The aim is to find the strain along [001] under uniaxial stress at which HfTi2Ta3N6 (Pmm2) has a volume per atom of 10.65 Å³, within 0.01 Å³. Each run is a PBE calculation in the unnamed code. Runs are possible at -1.5, -0.75, 0, +0.75 and +1.5 % only.

The search begins at 0 %, which gives 10.59 Å³.

The current value is too low. Since stretching a crystal usually gives it more volume, the next run uses +0.75 %, which gives 10.62 Å³.

A straight line through the last two runs reaches the target at about +1.50 %. The nearest available setting is +1.5 %, which gives 10.65 Å³.

This matches the target within tolerance. Three runs in total.